### Finding the pressure that gives Sr2HfSnO6 (C2/m) a target lattice parameter b

The question here is at which pressure the lattice parameter b of Sr2HfSnO6 (C2/m) reaches 5.772 Å, within 0.003 Å, and we answer it with optB88-vdW calculations in CP2K. The calculations can only be carried out at 0, 1.5, 3 and 4.5 GPa, so the answer has to come from among these settings.

The search begins at 3 GPa, where the value is 5.752 Å. Our current value is too low. Physics points the way here: pressure usually shortens the lattice parameters. Following that, we moved to 1.5 GPa and obtained 5.772 Å. That is close enough to the target of 5.772 Å, and no further runs are needed.